### Search for a target formation energy among crystals that contain indium

Among 9 crystals that contain indium, we searched for one with a formation energy of −0.44 eV/atom to within 0.05 eV/atom. Each candidate was calculated in turn with SevenNet-0 as implemented in SevenNet. For each candidate, the volume per atom has been calculated previously. The values are collected below.

```
candidate     structure  volume per atom (Å³)
Nb2InC         P6_3/mmc                  16.2
GaInTeSe           Fmmm                  29.5
AlIn3N4            P3m1                  14.7
Y3ScIn4O12           R3                  13.8
GaInSbAs             Pm                  29.9
AlInCu2O4          R-3m                  12.2
InCu             P4/mmm                  17.7
Ga2In3Sb2As3        R3m                  29.8
Y3Sc2InN6            Cm                  13.4
```

Among crystals that contain indium, a larger volume per atom mostly goes with a higher formation energy, according to earlier results. We use this to guide the search.

For the first candidate, Ga2In3Sb2As3, the formation energy came out as −0.19 eV/atom.

With the result above the target, we turned to GaInTeSe, whose volume per atom of 29.5 Å³ is smaller. It yielded −0.41 eV/atom.

It is therefore the crystal that was looked for. The search required two runs.